Goal: among 10 crystals with the zinc-blende structure, find one whose entropy at 298 K is 23.1 J/(K·mol of atoms) within 0.7 J/(K·mol of atoms). Method: PET-OMAD-S calculations in UPET, one candidate after another. We already know the mean atomic mass of each candidate. These values are listed here.

| candidate | mean atomic mass (u) |
|---|---|
| CdSe | 96 |
| AlP | 29 |
| CdS | 72 |
| AlSb | 74 |
| ZnSe | 72 |
| MgSe | 52 |
| AlN | 20 |
| MgS | 28 |
| AlAs | 51 |
| GaSb | 96 |

The choice is guided by earlier results for crystals with the zinc-blende structure. In these, the crystals with a higher mean atomic mass mostly also have a higher entropy at 298 K.

The first candidate is CdSe. Its entropy at 298 K comes out as 43.3 J/(K·mol of atoms). The result is above the target. The next choice is a crystal with a lower mean atomic mass: AlP, at 29 u. It gives 21.6 J/(K·mol of atoms). The value is short of the target, so a crystal with a higher mean atomic mass comes next. For AlAs, with 51 u, the result is 28.1 J/(K·mol of atoms). No crystal was found. To see why the search stops, compare two facts. First, the results so far and the search rule require a mean atomic mass between 29 u and 51 u. Second, none of the candidates not yet tried lies in that range. The result nearest to the range was 21.6 J/(K·mol of atoms), for AlP.